Finding the strain along [11-20] under uniaxial stress that gives Al3B4N7 (R3m) a chosen uniaxial stress

In this part I wanted to find out at which strain along [11-20] under uniaxial stress the uniaxial stress of Al3B4N7 (R3m) reaches -2.3 GPa, within 0.4 GPa. To answer this I ran calculations with r2SCAN in VASP 6.6.1. The settings available to me were -1, -0.5, +0.5 and +1 %, and no others.

For a starting point I chose -1 %. This gave -4.2 GPa. Because more stretching needs more tensile stress, and my value was too low, I tried +0.5 % next and obtained 2.0 GPa. I drew a straight line through my last two results, which crosses the target near -0.54 %. The nearest setting available was -0.5 %, giving -2.0 GPa. That is close enough to the target of -2.3 GPa, and the search ended after three runs.